Finding the biaxial strain in the (0001) plane at which SiGePb2N4 (P3m1) reaches a target density

We sought the biaxial strain in the (0001) plane at which the density of SiGePb2N4 (P3m1) reaches 7.628 g/cm³, within 0.020 g/cm³, using r2SCAN+rVV10 calculations in the unnamed code. Within this study, runs can be made at -1, 0, +1 and +2 % and at no other setting.

Our initial setting of 0 % gives 7.500 g/cm³.
At this stage the result was too low. It is known that stretching a crystal usually lowers its density, so −1 % was chosen next, giving 7.636 g/cm³.
This lies within the tolerance, and the search for 7.628 g/cm³ ended after two runs.
Exactly 7.628 g/cm³ would follow at approximately −0.94 %, as interpolated between the runs.